### Finding a target electron affinity among single layers

The task is to find which of 8 single layers has an electron affinity of 4.26 eV, within 0.04 eV. We calculate the electron affinity one candidate at a time with r2SCAN+rVV10 in VASP. Before these runs, PBE+D3(BJ) relaxes each crystal structure. The following table gives the band gap of the candidates, taken from earlier calculations.

```
candidate	band gap (eV)
WMoO4	1.3
Bi2Te3	1.4
BiSb3Te5Se	0.9
WMoS4	1.9
Bi2TeSe2	1.5
ZrSe3	0.5
Bi2SbAsTe5Se	0.7
WMoSe4	1.6
```

Among single layers, those with a larger band gap mostly have a smaller electron affinity, according to earlier results. We use this to choose the next candidate.

The search begins with Bi2SbAsTe5Se. Its electron affinity comes out at 4.47 eV. That is too high, so the next candidate has a larger band gap: BiSb3Te5Se, at 0.9 eV. It gives 4.25 eV. This crystal satisfies the target of 4.26 eV within the tolerance, and the search closes after two runs.